### Finding the biaxial strain in the (0001) plane that gives MgZnO2 (P3m1) a target in-plane stress

At which biaxial strain in the (0001) plane does the in-plane stress of MgZnO2 (P3m1) reach -1.9 GPa, within 0.4 GPa? I answer this with PET-MAD-S 1.6 calculations in UPET 0.3.1. The available settings are -2, -1, +1 and +2 %, and I have no runs between them.

My first run is at -2 % and yields -4.5 GPa. So far the result is too low, and more stretching needs more tensile stress. I therefore tried -1 % next and got -2.2 GPa. That is close enough to the target of -1.9 GPa, and the search ends here.